To find the biaxial strain in the (100) plane for which the maximum atomic spin moment of TiTaO4 (Cmmm) is 0.45 μB (within 0.01 μB), I ran a series of PBEsol calculations in VASP. Only -1, -0.5, 0, +0.5 and +1 % can be used as settings.

Starting at 0 %, I obtain 0.39 μB. This is below the target, and a single run does not show which way to go, so I made a second run at −0.5 %. It gives 0.34 μB. Drawing a straight line through the two most recent results puts the target at roughly +0.60 %. The nearest setting I can use is +0.5 %. It gives 0.43 μB. Since the last step did not go far enough, I moved on to +1 % and obtained 0.45 μB. This falls within the tolerance, which ends the search after four runs.